Searching crystals that contain titanium for a crystal with a chosen minimum direct gap

The task is to pick out, among 11 crystals that contain titanium, one with a minimum direct gap of 2.25 eV, within 0.06 eV. Each candidate is calculated in turn with RPBE in SIESTA 5.4.2.

Previous calculations supply the starting point here, namely the volume per atom of each candidate:

```
candidate   structure  volume per atom (Å³)
BaTi2PbO6      P4/mmm                 13.11
LiLaTi2O6       I-42m                 11.75
SrTi2PbO6      P4/mmm                 12.68
Ba2TiSnO6       Fm-3m                 14.31
TiO2           P6_222                 20.32
TiSi2O6          C222                 16.18
CaTi2PbO6      P4/mmm                 12.41
La3Ti2N3O4       Immm                 13.85
Sr2ZrTiO6      P4/mmm                 13.70
Ba2TiSnO6        P4mm                 14.59
TiWO5          Pmn2_1                 13.97
```

For crystals that contain titanium, previous calculations show that those with a larger volume per atom usually also have a larger minimum direct gap, and the search makes use of this trend.

To start with, SrTi2PbO6 is calculated and gives 1.93 eV. Being too low, the result points towards a larger volume per atom, so Sr2ZrTiO6 is tried next. Its volume per atom is 13.70 Å³, and it yields 2.15 eV. On a linear estimate from the last two results, the target lies at a volume per atom near 14.16 Å³. Ba2TiSnO6 (Fm-3m), with 14.31 Å³, is the closest of the remaining crystals and gives 2.28 eV. This is within the tolerance of the target value, so this crystal is the answer.